Calculations with PBEsol in VASP were used to find the strain along [001] under uniaxial stress at which Mo3Sb7 (Im-3m) has a density of 8.75 g/cm³, within 0.01 g/cm³. The calculations are limited to -2, -1, 0, +1 and +2 %.

The first run, at 0 %, gave 8.72 g/cm³. So far the result is too low. It is known that stretching a crystal usually lowers its density. The search therefore moves to −2 %. There the value is 8.79 g/cm³. Drawing a straight line through the last two results gives about −0.9 % for the target. The closest setting available, −1 %, gave 8.75 g/cm³. This lies within the tolerance of the target value. No further runs are needed.

The following table summarizes every run in the sequence in which it was carried out.

| strain (%) | density (g/cm³) |
|---|---|
| 0 | 8.72 |
| −2 | 8.79 |
| −1 | 8.75 |